### Finding the share of Te replaced by Se that gives InBi2SbTe6 (Cm) a chosen volume per atom

We want the share of Te replaced by Se at which InBi2SbTe6 (Cm) has a volume per atom of 28.3 Å³. A deviation of up to 0.3 Å³ is acceptable. The calculations use PBE+D3(BJ) in VASP. Runs are available only at 0, 33.3, 50, 83.3 and 100 %.

First run: at 100 %, the result is 27.1 Å³. The first run used an extreme setting. Its value is too low. Only settings on one side remain. The next run uses 50 %. It gives 29.8 Å³.

The last two runs define a straight line. That line hits the target at roughly 78 %. The run at 83.3 %, the nearest setting, gives 28.2 Å³. The target was 28.3 Å³. This result lies within the tolerance, so we stop after three runs.

For reference, the next table gathers all of these runs in the order in which they were done.

| share replaced (%) | volume per atom (Å³) |
|---|---|
| 100 | 27.1 |
| 50 | 29.8 |
| 83.3 | 28.2 |